# Screening crystals of space group P4/nmm for a specified density

A crystal with a density of 9.96 g/cm³, within 0.30 g/cm³, was sought among 14 crystals of space group P4/nmm. The density was calculated for one candidate after another with PBEsol in GPAW 26.7.0.

For each candidate, the mean atomic mass, which was known beforehand, is given in the following table.

| candidate | mean atomic mass (u) |
|---|---|
| WSe3 | 105.19 |
| In2SbF | 92.60 |
| CeAuSb2 | 145.15 |
| WO3 | 57.96 |
| SrCdAsF | 73.49 |
| TiWN | 81.90 |
| Cu2Sb | 82.95 |
| IrRuGe | 121.97 |
| NaMgSb | 56.35 |
| InBiTeO | 116.85 |
| WS3 | 70.00 |
| KLiTe | 57.88 |
| CaBe2Ge2 | 40.67 |
| Mn2Sb | 77.21 |

Among crystals of space group P4/nmm, earlier results indicate that the density is mostly higher where the mean atomic mass is higher. This served as a guide in the search. The first candidate taken was NaMgSb, and its density came out as 3.48 g/cm³. To bring the result up, InBiTeO was taken next, as its mean atomic mass of 116.85 u is higher. It gave 8.28 g/cm³. The last two results, joined by a straight line, reach the target at a mean atomic mass of about 138.03 u. The candidate nearest to this, CeAuSb2 (145.15 u), gave 10.11 g/cm³. The target of 9.96 g/cm³ is met within the tolerance, so this crystal is the one that was sought.